This entry searches 8 crystals of four elements for one with a band gap of 5.08 eV, within 0.20 eV. Candidates are calculated one by one with LDA in Quantum ESPRESSO. The table lists the mean atomic mass of all candidates, known beforehand.

```json
[
  {"candidate": "SrCaC2O6 (R-3)", "mean atomic mass (u)": 25},
  {"candidate": "Cs2Al2Br3F3 (R3m)", "mean atomic mass (u)": 62},
  {"candidate": "Ti2SiGeO8 (Imm2)", "mean atomic mass (u)": 27},
  {"candidate": "In3AsPN (P3m1)", "mean atomic mass (u)": 77},
  {"candidate": "Ga4Sb2AsP (I-4)", "mean atomic mass (u)": 79},
  {"candidate": "Y2ZrSiO7 (Cm)", "mean atomic mass (u)": 37},
  {"candidate": "MnZn3Be3Co (P-4m2)", "mean atomic mass (u)": 42},
  {"candidate": "BaCaZr2O6 (P4/mmm)", "mean atomic mass (u)": 46}
]
```

For crystals of four elements, earlier results indicate that the band gap is mostly smaller where the mean atomic mass is higher. The search uses this to decide which candidate to try.

The first candidate is MnZn3Be3Co. Its band gap is 0.00 eV. Too low, so the search moves to a lower mean atomic mass. Ti2SiGeO8 has 27 u and gives 1.39 eV. This is too low. The next candidate is SrCaC2O6, whose mean atomic mass is lower, at 25 u. It gives 4.94 eV. This is the crystal searched for. The search ends.